For GeO2 (rutile), we search for the biaxial strain in the (100) plane that gives a minimum direct gap of 1.6 eV, within 0.1 eV, using r2SCAN as implemented in GPAW. The calculations start from structures relaxed with PBEsol. We compute this quantity only at 0, +1.5, +3 and +4.5 %.

The search begins at 0 %, which yields 2.2 eV. The search starts at one end of the range, where the value turns out too high. The remaining settings all lie on one side, and the run with +3 % returns 1.8 eV. From a linear estimate, the target lies at about +4.5 %. The nearest setting we can use is +4.5 %, and it yields 1.5 eV. With this value inside the tolerance around the target of 1.6 eV, the search concludes.

The table below lists all runs described above in the order in which we performed them.

| strain (%) | minimum direct gap (eV) |
|---|---|
| 0 | 2.2 |
| 3 | 1.8 |
| 4.5 | 1.5 |